At which pressure does the band gap of WS2 (R3m) reach 0.857 eV, to within 0.005 eV? We answer this with PBE+D3(BJ) calculations in GPAW 26.7.0. We can run the calculations at 0, 0.5, 1 and 1.5 GPa, and at no other settings.

Starting at 0 GPa, we get 0.893 eV.

Since the first run already used a setting at the edge of the range and gave too high a value, only one direction is left. The run with 1 GPa gives 0.820 eV.

From the last two runs, a linear estimate places the target at about 0.49 GPa. At 0.5 GPa, the nearest available setting, we obtain 0.854 eV.

That is within the tolerance, which ends the search after three runs.